Adjusting biaxial strain in the (10-10) plane to reach a target density in Ag (hcp)

This section reports on a search for the biaxial strain in the (10-10) plane at which Ag (hcp) attains a density of 10.212 g/cm³, with a tolerance of 0.020 g/cm³. All runs use EAM in LAMMPS. Only the settings -1.2, 0, +1.2 and +2.4 % are open to calculation in the present work.

The initial run was made at +1.2 % and produced 10.345 g/cm³. The value obtained so far is too high. Since stretching a crystal usually lowers its density, the next run was made at +2.4 %, which gives 10.216 g/cm³. The result is within the tolerance, so no further runs are required.